At what shear strain between [1-100] and [0001] does the minimum direct gap of PtS2 (CdI2 type) reach 1.324 eV, to within 0.005 eV? We answer this with calculations using rMGGAC in VASP. Before these calculations, all structures were relaxed using HSE06+D3. Calculations can only be run at the following settings: 0, +1.12, +2.25 and +3.38 %.

We start at +2.25 %, which gives 1.353 eV. The result is above the target. To find which way to go, we make a second run at +1.12 %, which gives 1.413 eV. That moved the value away from the target. We therefore try the other side, at +3.38 %, and obtain 1.327 eV. The target of 1.324 eV is met within the tolerance, and the search ends here.